In this search, the setting that changes is the pressure, and the goal is a volume per atom of 29.689 Å³ for InSbTe3 (Immm), within 0.200 Å³. All runs use PBE in VASP 6.6.1. The calculations can only be carried out at a fixed set of settings, namely 0, 2, 4 and 6 GPa.

We begin at 2 GPa, which gives 30.608 Å³.

With the current result too high, physics offers a clear hint: pressure lowers the volume per atom. Following that hint, the search moves to 4 GPa, which gives 29.559 Å³.

This is close enough to the target of 29.689 Å³, so the search stops after two runs.

If we interpolate between the runs, the setting for exactly 29.689 Å³ comes out at about 3.75 GPa.